To find the pressure at which ZrHfO4 (Pc) has a mean nearest-neighbour distance of 2.0514 Å (within 0.0020 Å), I ran a series of PBEsol calculations with GPAW. Keep in mind that the available settings are limited to 0, 2.5, 5, 7.5 and 10 GPa.

The search begins at 0 GPa, which gives 2.0777 Å. The value so far is too high, and since pressure usually brings the atoms closer together, the next setting to try is 5 GPa, which gives 2.0622 Å.

Following a linear estimate based on the last two runs, the target lies near 8.5 GPa. The nearest available choice, 7.5 GPa, gives 2.0527 Å. That is within the tolerance of the target, so the search stops here.

Putting the runs together in the order they were made gives the following table.

```
pressure (GPa)  mean nearest-neighbour distance (Å)
0                                            2.0777
5                                            2.0622
7.5                                          2.0527
```